### Which biaxial strain in the (100) plane gives CF4 (C2/c) the band gap we want?

Using HSE06+D3 in VASP 6.6.1, I look for the biaxial strain in the (100) plane at which the band gap of CF4 (C2/c) equals 11.862 eV, within 0.004 eV. Keep in mind that the calculations cover just -3, -2, -1 and 0 %. Values in between were not computed.

Starting at 0 %, I obtain 11.805 eV. Because the first setting was already the last one available in its direction, a value that is too low leaves me with one side to search. I pick -1 % and obtain 11.844 eV. I moved in the right direction but fell short, so the next run is at -2 %, further on. It gives 11.862 eV. That is close enough to 11.862 eV, and the search ends.